### Biaxial strain in the (0001) plane and the volume per atom of CrCuS2 (R3m)

We look for the biaxial strain in the (0001) plane that brings the volume per atom of CrCuS2 (R3m) to 16.11 Å³ (tolerance 0.04 Å³), calculating with PBEsol in VASP. Only the settings -2, -1, 0, +1 and +2 % are available for runs.

At 0 %, the calculation gives 15.68 Å³. Stretching a crystal usually gives it more volume. With the value so far too low, the search continues at +2 %, which yields 16.09 Å³. This matches the target of 16.11 Å³ within tolerance. The search stops after two runs.